**Finding the biaxial strain in the (11-20) plane at which Y2ZnO4 (R3m) has a given volume per atom**

Exercise: at which biaxial strain in the (11-20) plane does the volume per atom of Y2ZnO4 (R3m) reach 14.15 Å³, within 0.03 Å³? We answer this with calculations using PBE in VASP. The runs can be done at -4.5, -3, -1.5 and 0 %. No other settings are possible.

We start at 0 %. The result is 14.76 Å³. We have a value that is too high. It is known that stretching a crystal usually gives it more volume. This points to −1.5 % as the next setting. That run gives 14.53 Å³. A linear estimate from the last two runs gives about −4.0 %. The nearest available setting is −4.5 %. There we get 14.16 Å³. The target of 14.15 Å³ is reached within the tolerance. The search ends after three runs.